We ask what thickness of a film with (110) faces brings the band gap of Li3ICl2 (I4/mmm) to 5.62 eV, allowing a deviation of 0.02 eV. The answer is sought through calculations with r2SCAN in GPAW. The search is confined to the settings 5.5, 8.2, 11 and 13.7 Å, since these are the only ones at which a run can be made.

Starting at 13.7 Å, one obtains 5.43 eV. The search began at an end of the available settings, where the result proved too low. With every remaining option on the opposite side, the natural next step was 8.2 Å, and it produced 5.62 eV. The value is within the tolerance, so the search stops at this point.